The question here is the biaxial strain in the (001) plane at which the mean nearest-neighbour distance of Al4Co2PtRu (Cmmm) comes to 2.504 Å, within 0.001 Å. It is answered by calculations with PBEsol in GPAW. Calculations can be done at -1.5, -1, -0.5 and 0 % and at no other setting.

A first calculation at 0 % yields 2.514 Å. It is known that stretching a crystal usually moves its atoms apart. With the current value too high, the search continues at -0.5 %, which yields 2.511 Å. A straight line through the two latest results crosses the target near -1.67 %. The closest available setting is -1.5 %, and it yields 2.504 Å. This agrees with 2.504 Å to within the tolerance, and the search is complete.